For SnSiO4 (Cmmm), we look for the biaxial strain in the (001) plane that gives a density of 5.77 g/cm³ (within 0.01 g/cm³). Calculations with SevenNet-0 in SevenNet will tell us. The answer must come from the settings we can actually run. Those are -2, -1, 0, +1 and +2 %, and only those.

We start at -2 %. The result is 5.84 g/cm³.

Physics tells us that stretching a crystal usually lowers its density. The value is too high, so we step to 0 %. The result is 5.70 g/cm³.

Fit a straight line to the last two points. The target falls at roughly -1.0 %. So we run at -1 %, the nearest setting. We get 5.77 g/cm³.

This is within the tolerance, and the search ends. In total we made three runs.